We search 11 films that contain ruthenium for a surface energy of 2.4 J/m² within 0.1 J/m², calculating each candidate separately with PBE in the unnamed code.

Earlier calculations give the mean nearest-neighbour distance of each candidate, listed below.

```json
[
  {"candidate": "Ru3Mo(0001)", "crystal structure": "P6_3/mmc", "film": "10.7 Å", "mean nearest-neighbour distance (Å)": 2.606},
  {"candidate": "Mn2Ru3(001)", "crystal structure": "Immm", "film": "19.9 Å", "mean nearest-neighbour distance (Å)": 2.582},
  {"candidate": "NiRuGe2(100)", "crystal structure": "P2_1", "film": "14.3 Å", "mean nearest-neighbour distance (Å)": 2.437},
  {"candidate": "Al6CoNi3Ru2(010)", "crystal structure": "Cmmm", "film": "18.7 Å", "mean nearest-neighbour distance (Å)": 2.486},
  {"candidate": "CoNiRuGe6(11-20)", "crystal structure": "P3m1", "film": "8.1 Å", "mean nearest-neighbour distance (Å)": 2.416},
  {"candidate": "Na2CoRuO4(010)", "crystal structure": "C2/m", "film": "6.1 Å", "mean nearest-neighbour distance (Å)": 2.028},
  {"candidate": "SrRuO3(001)", "crystal structure": "Pnma", "film": "8.4 Å", "mean nearest-neighbour distance (Å)": 2.060},
  {"candidate": "GdPdRuSi2(100)", "crystal structure": "I-4m2", "film": "6.1 Å", "mean nearest-neighbour distance (Å)": 2.522},
  {"candidate": "La2CoRuO6(010)", "crystal structure": "P2_1/c", "film": "8.6 Å", "mean nearest-neighbour distance (Å)": 2.059},
  {"candidate": "RuWO4(100)", "crystal structure": "Cmmm", "film": "6.8 Å", "mean nearest-neighbour distance (Å)": 1.899},
  {"candidate": "LiLa2RuO6(010)", "crystal structure": "P2_1/c", "film": "5.8 Å", "mean nearest-neighbour distance (Å)": 1.994}
]
```

In earlier results, films that contain ruthenium whose mean nearest-neighbour distance is larger mostly show a surface energy that is higher. The choice of candidates relies on this.

First, we calculate Al6CoNi3Ru2(010) and obtain 1.8 J/m². To raise the value, the next candidate is Ru3Mo(0001), with a larger mean nearest-neighbour distance of 2.606 Å. It gives 2.4 J/m². That matches the target of 2.4 J/m² within the tolerance, and the search ends after two runs.